## Choice of the biaxial strain in the (110) plane for a given density of CaHfTiPbO6 (I-4)

The aim is to find the biaxial strain in the (110) plane at which CaHfTiPbO6 (I-4) has a density of 7.72 g/cm³, to within 0.02 g/cm³. Calculations use PET-MAD-S 1.6+D3(BJ) in UPET. Runs are possible only at -2, -1, 0, +1 and +2 %.

At 0 %, the first run gives 7.63 g/cm³. The last result is too low, and stretching a crystal usually lowers its density. The next setting is -2 %. It yields 7.83 g/cm³. A straight line through the last two runs reaches the target at about -0.9 %. The nearest available setting is -1 %. It gives 7.73 g/cm³. This lies within the tolerance. The search stops here, after three runs.